The goal is a Debye temperature of 311.2 K, within 8.0 K. The candidates are 13 crystals of space group I4/mmm. We calculate them one after the other with EAM, using LAMMPS.

For every candidate, the mean atomic mass is known in advance. Here it is.

| candidate | mean atomic mass (u) |
|---|---|
| Co2NiPt | 92.91 |
| Fe2PdPt | 103.30 |
| Ta8Pt | 182.52 |
| Al3Ag | 47.20 |
| TiMo2 | 79.92 |
| Cu2AgPt | 107.51 |
| Ta2Mo3 | 129.95 |
| FeCo4 | 58.32 |
| FeCoNi4Pt6 | 126.67 |
| W4Mo3 | 146.17 |
| Ni | 58.69 |
| CoNi8 | 58.72 |
| CuPt8 | 180.47 |

Among crystals of space group I4/mmm, the Debye temperature is mostly lower where the mean atomic mass is higher. This is known from earlier results. We choose candidates with it in mind. First we calculate FeCo4. Its Debye temperature is 369.7 K. The result is too high, so we go to a higher mean atomic mass. The next candidate is Co2NiPt (mean atomic mass 92.91 u). We get 309.7 K. This is the crystal we were looking for.